Finding among crystals that contain zinc a crystal with a given band gap

This search looks among 15 crystals that contain zinc for one whose band gap equals 3.76 eV, within 0.20 eV. Candidates are calculated one after the other with HSE06@PBE in GPAW. The crystal structures used here were relaxed beforehand with PBEsol. The following table gives the mean atomic mass of every candidate, which is known in advance.

```
candidate     structure  mean atomic mass (u)
Zn3CdHg2Te6          Cm                   123
Zn6TeSe3S2           Cm                    68
Hf2ZnO5            Cmcm                    63
Zn2Cd2GeSnO8       Pmm2                    48
Zn4Pb4SeS7           Cm                    87
K6ZnS4           P6_3mc                    39
ZnAlInO4           Imma                    39
K2ZnS2O6           R-3m                    28
Mg2ZnCdTe4        P-4m2                    92
SrZnF4           P4/mmm                    38
ZnIn2S4          spinel                    60
Zn5HgS6            P3m1                    60
NaLaZn3CdP4          Pm                    59
MgZn2S3          C222_1                    42
MgZn2Te3          I-4m2                    90
```

The choice of candidates is guided by earlier results for crystals that contain zinc: there, a higher mean atomic mass mostly comes with a smaller band gap. The first calculation is for Zn2Cd2GeSnO8. Its band gap comes out as 2.23 eV. The last result falls short of the target, so K2ZnS2O6 is calculated next, with a lower mean atomic mass of 28 u. It gives 5.74 eV. Since the value is too high, a candidate with a higher mean atomic mass is chosen next. This is MgZn2S3, whose mean atomic mass is 42 u, and its result is 3.71 eV. That meets the target of 3.76 eV within the tolerance, and the search stops after three runs.